**Locating a desired density among crystals of two elements**

I searched 10 crystals of two elements for a density of 9.182 g/cm³ within 0.300 g/cm³. The density of each candidate was computed individually with PBEsol in GPAW. The search draws on the known mean atomic mass of each candidate, given in this table.

| candidate | structure | mean atomic mass (u) |
|---|---|---|
| ZrC | P6_3/mmc | 51.6 |
| Zr2Cd | I4/mmm | 98.3 |
| Ga4W | Immm | 92.5 |
| Na2Se | Pn-3m | 41.7 |
| CoRu | P-3m1 | 80.0 |
| Si7Sn9 | Cmm2 | 79.1 |
| CsSi | Cmcm | 80.5 |
| SiSn | Fmmm | 73.4 |
| ZnS3 | P-4m2 | 40.4 |
| AgRu | WC type | 104.5 |

In earlier results for crystals of two elements, those with a higher mean atomic mass mostly had a higher density. I relied on this when choosing the next candidate.

A first calculation for AgRu gave 11.623 g/cm³.

This is too high, so I turned to a crystal with a lower mean atomic mass: Ga4W, whose mean atomic mass is 92.5 u. It gave 9.007 g/cm³.

That places the crystal within the tolerance, and the search among the candidates ended there.